Among 10 crystals of four elements, I search for a density of 9.493 g/cm³ within 0.100 g/cm³, using PBE+D3(BJ) in VASP for one candidate after another.

For all candidates, the mean atomic mass is known in advance:

\begin{tabular}{lrr}
\hline
candidate & structure & mean atomic mass (u) \\
\hline
ZnIn2Ag2S5 & P3m1 & 67 \\
ScH4NF4 & I4/mcm & 14 \\
ZrTiTeSe3 & Pm & 84 \\
Nb2WSnSe8 & Imm2 & 93 \\
VAlSe2O2 & P-6m2 & 45 \\
VSnBC & R3m & 48 \\
TaW3Te3Se5 & Pm & 126 \\
MgCdSnO3 & P4mm & 51 \\
Mo4Te2Se3S3 & Pm & 81 \\
In2CdSiO6 & P-6m2 & 47 \\
\hline
\end{tabular}

Among crystals of four elements, those with a higher mean atomic mass have mostly shown a higher density in earlier results. I relied on this when selecting candidates.

The first candidate is ZnIn2Ag2S5, with a density of 4.582 g/cm³. The result is too low. I move to a higher mean atomic mass and try TaW3Te3Se5 (126 u), which gives 9.555 g/cm³. It matches the target of 9.493 g/cm³, so the search ends with this crystal.